Matching a set static permittivity among crystals that contain magnesium

Which of 13 crystals that contain magnesium has a static permittivity of 5.96, within 0.20? The static permittivity is calculated with r2SCAN+D3(BJ)-ATM in the unnamed code, one candidate at a time.

For each candidate, the band gap from earlier calculations is as follows.

| candidate | structure | band gap (eV) |
|---|---|---|
| CsMgF3 | cubic perovskite | 8.1 |
| MgZn3O4 | P3m1 | 1.7 |
| Mg3ZnSiSnO8 | R3m | 3.1 |
| Mg3ZnTe4 | P-43m | 2.4 |
| MgS | wurtzite | 4.2 |
| MgCdSi2P4 | I-4 | 1.7 |
| MgSiP2 | I-42d | 1.6 |
| Mg2SiGeP4 | I-4 | 1.7 |
| MgZnO2 | R3m | 2.2 |
| KMgF3 | cubic perovskite | 8.4 |
| MgCdSn2P4 | I-4 | 1.4 |
| MgTe | wurtzite | 3.2 |
| MgSiAs2 | I-42d | 1.5 |

Earlier results for crystals that contain magnesium show that those with a larger band gap mostly have a lower static permittivity. This guides the choice here.

MgS is run first and yields 6.25. That is too high, so a crystal with a larger band gap is next: CsMgF3, at 8.1 eV. It gives 6.88. This runs against the rule of thumb: CsMgF3 lands further from the target. Band gap is not the only factor. As the result exceeds the target, we turn to a crystal with a larger band gap, namely KMgF3 (8.4 eV), which yields 6.00. That matches the target of 5.96, so this is the crystal sought. The search ends after three runs.